The aim is to find the biaxial strain in the (0001) plane that brings the volume per atom of SnS2 (CdI2 type) to 22.866 Å³, within 0.040 Å³. This is done by a sequence of calculations with PBE+D3(BJ) in VASP. The settings open to calculation are restricted to -1.6, -0.8, 0, +0.8 and +1.6 %.

The search is begun at +0.8 %, where 22.715 Å³ is obtained. Because the current result is too low and stretching a crystal usually gives it more volume, the search proceeds to +1.6 %. The value found there is 22.889 Å³.

The tolerance is thereby met, and no further runs are needed. The setting at which exactly 22.866 Å³ would be reached is estimated by interpolation between the runs as about +1.494 %.